### Screening crystals of space group Pm by their formation energy

Our task is to find a crystal. It should have a formation energy of -1.064 eV/atom, within 0.020 eV/atom. The candidates are 10 crystals of space group Pm, and we calculate them one by one with LDA in CP2K.

We already know the mean atomic mass of each candidate. They are shown in the table below.

| candidate | mean atomic mass (u) |
|---|---|
| Al3GaSb4 | 79.7 |
| MgZn2CdTe4 | 97.2 |
| HgSnTeSe | 131.5 |
| Zn2CdHgSe2S2 | 83.2 |
| Zn2CdHgS4 | 71.5 |
| Zr2Si2GeSnN8 | 38.7 |
| ZnSnTeSe | 97.7 |
| MgGaInSnN4 | 47.9 |
| AlGa2InSb4 | 96.0 |
| CdSnTeSe | 109.4 |

For crystals of space group Pm, a higher mean atomic mass mostly goes with a higher formation energy. Earlier results show this. It helps us pick the next candidate.

1. We start with ZnSnTeSe. The calculation gives -0.266 eV/atom.
2. This result is too high. So we pick a crystal with a lower mean atomic mass. We choose Zr2Si2GeSnN8, whose mean atomic mass is 38.7 u. It gives -1.054 eV/atom.

This is the crystal we were looking for. The search stops here.